Target: a mean nearest-neighbour distance of 1.917 Å within 0.001 Å for AlGa2N3 (I-4m2). Variable: biaxial strain in the (001) plane. Calculations: PET-MAD-S 1.6, UPET. Runs can be made only at -1, -0.5, 0, +0.5 and +1 %.

At 0 %, the first run gives 1.920 Å. Result so far: too high. Known relation: stretching a crystal usually moves its atoms apart. Next setting accordingly: -0.5 %. Value: 1.917 Å. This is within the tolerance, and the search ends.